### The search for a specified band gap among crystals of space group Cm that contain arsenic

The task is to find, among 12 crystals of space group Cm that contain arsenic, a crystal whose band gap is 0.823 eV, with a tolerance of 0.070 eV. Each candidate is calculated in turn using r2SCAN in VASP.

The mean atomic mass is already known for every candidate and is listed in the table below.

| candidate | mean atomic mass (u) |
|---|---|
| Al3GaIn2Sb5As | 88.7 |
| AlGa3SbAs3 | 72.8 |
| GaIn4Sb2As3 | 99.7 |
| In7Sb4As3 | 108.3 |
| AlGa3InAsP4 | 55.0 |
| AlIn4As3N2 | 73.9 |
| Al6GaAs6P | 50.9 |
| In3SbAs2 | 102.7 |
| Ga3In2SbAs4 | 86.0 |
| Al6Sb3AsP2 | 55.3 |
| Al6As5P | 47.3 |
| Al12Sb2AsP9 | 38.4 |

Since earlier results for crystals of space group Cm that contain arsenic show the band gap mostly to be smaller when the mean atomic mass is higher, the candidates are chosen with this in mind.

The first candidate is AlGa3InAsP4, whose band gap comes out as 1.770 eV.

As the result lies above the target, the next choice is Ga3In2SbAs4, with a higher mean atomic mass of 86.0 u. It gives 0.288 eV.

From the last two results, a straight line suggests a mean atomic mass of about 74.8 u. The remaining candidate closest to this is AlIn4As3N2 (73.9 u), giving 0.000 eV.

The result for AlIn4As3N2 runs against the expected tendency and moves away from the target. Other things besides mean atomic mass must play a part, so the search continues. Since the value falls short of the target, the next candidate should have a lower mean atomic mass. This is Al6Sb3AsP2, at 55.3 u, which yields 0.903 eV.

Since the value exceeds the target, the next candidate should have a higher mean atomic mass. This is AlGa3SbAs3, at 72.8 u, which yields 0.801 eV.

Since this agrees with 0.823 eV, the crystal sought has been found, after five runs.